Goal: find the biaxial strain in the (001) plane that brings the volume per atom of Si2GeO6 (C2) to 13.291 Å³ within 0.050 Å³, using PBE calculations in Quantum ESPRESSO. Runs are available only at -1.5, 0, +1.5 and +3 %.

My first setting was 0 %, which gives 13.621 Å³. It is known that stretching a crystal usually gives it more volume. The value I have is too high, so I stepped to -1.5 % on the appropriate side and obtained 13.292 Å³. That meets the target within tolerance. I ended the search after two runs.